## Which of the crystals of space group C2 has the wanted band gap

Here is how I searched 12 crystals of space group C2 for a band gap of 3.9 eV, within 0.2 eV. The runs used PBE in CP2K 2026.2, one candidate at a time. Earlier calculations give the mean nearest-neighbour distance for each candidate:

```
candidate      mean nearest-neighbour distance (Å)
Ge3Sn3N8                                      1.92
MgZn2Cd3O6                                    2.07
TaNbAg2O6                                     2.00
LaScSi2O7                                     1.75
Ti2VCN2                                       2.07
HfTiZn2Cu4Se8                                 2.46
HfSiGe2O8                                     1.72
Si11C                                         2.18
TiGe2O6                                       1.77
ZrTi2O6                                       1.84
Sc2B2S5O                                      1.81
ScTaGe3Pb                                     2.79
```

Earlier results for crystals of space group C2 show that those with a larger mean nearest-neighbour distance mostly have a smaller band gap. I used that to pick the next candidate.

LaScSi2O7 came first, with a result of 4.5 eV.

The value was too high, so the next candidate needed a larger mean nearest-neighbour distance. ZrTi2O6 has 1.84 Å. Its result was 3.6 eV.

The last two results, on a straight line, call for a mean nearest-neighbour distance near 1.81 Å. Among the remaining crystals, Sc2B2S5O is closest with 1.81 Å. Its result was 1.1 eV.

Sc2B2S5O went the wrong way, despite the rule of thumb. Mean nearest-neighbour distance clearly isn't the whole story. The search continued. Since the value lies below the target, we choose a smaller mean nearest-neighbour distance and calculate TiGe2O6 (1.77 Å), which gives 3.9 eV.

That matches 3.9 eV within the tolerance. This is the one. It took four runs.